Tuning the density of BeO (wurtzite) by share of Be replaced by Zn

For BeO (wurtzite), the aim is a density of 5.259 g/cm³ within 0.060 g/cm³, reached by varying the share of Be replaced by Zn. The runs use PBE in VASP. Calculations are available only at the settings 0, 16.7, 50, 83.3 and 100 %.

The first run, at 16.7 %, gives 3.676 g/cm³. The result lies below the target. Since one run alone does not indicate the direction, a second run follows at 0 %, giving 2.956 g/cm³. Following a straight line through the two latest results leads to about 53 %. The nearest setting, 50 %, produces 4.715 g/cm³. The last step moved in the right direction but not far enough, so the next run is made at 83.3 %. It gives 5.286 g/cm³. The result therefore matches the target of 5.259 g/cm³ within the tolerance, and no further runs are needed.